The in-plane stress of Cs2Ni3P2I2 (Fmm2) is to reach −0.325 GPa within 0.030 GPa. The biaxial strain in the (100) plane needed is found by calculations with PBEsol in VASP. Only the settings -1, -0.5, +0.5 and +1 % are available for runs.

Starting at +1 %, the result is 0.250 GPa. The result is too high, and more stretching needs more tensile stress. The search therefore continues with +0.5 %, giving 0.133 GPa. A straight line through the last two runs reaches the target at about −1.46 %. The nearest available setting, −1 %, gives −0.324 GPa. The search is complete after three runs, as this result lies within tolerance.

The table lists every run in the order performed.

```
strain (%),in-plane stress (GPa)
1,0.250
0.5,0.133
-1,-0.324
```